Goal: the thickness of a film with (110) faces at which the band gap of BeSe (zinc blende) reaches 4.81 eV, within 0.03 eV. Calculations use PBE+D3(BJ) in GPAW. The input structures had been relaxed with r2SCAN first. The choice is limited to 3.7, 9.2, 14.6 and 20.1 Å. Runs at other settings are not possible.

Starting point: 20.1 Å. Result: 4.19 eV. Run one was at an extreme setting. The value was below the target. Only one direction is left to search. 14.6 Å was tried next. Result: 4.21 eV.

The change was in the right direction. A further step to 9.2 Å gives 4.23 eV. Not far enough yet. Going on to 3.7 Å gives 4.80 eV. This lies within the tolerance. The search ends.